**How the pressure controls the density of Al3GaB2N6 (P3m1)**

Using VASP and PBEsol, we look for the pressure at which the calculated density of Al3GaB2N6 (P3m1) equals 3.89 g/cm³, allowing a deviation of 0.01 g/cm³. Keep in mind that runs are available only at 0, 4, 8 and 12 GPa, so the answer has to be one of these values.

Our first run is at 12 GPa, and it comes out at 4.08 g/cm³.

Our current result is too high, and we know that pressure raises the density. This tells us which side of the range to search, and the next run, with 4 GPa, gives 3.95 g/cm³.

Fitting a straight line through the last two runs, we expect the target at about 0.3 GPa, so the next run is at 0 GPa, the nearest possible setting. It gives 3.89 g/cm³.

This meets the target of 3.89 g/cm³ within the tolerance, and the search is complete.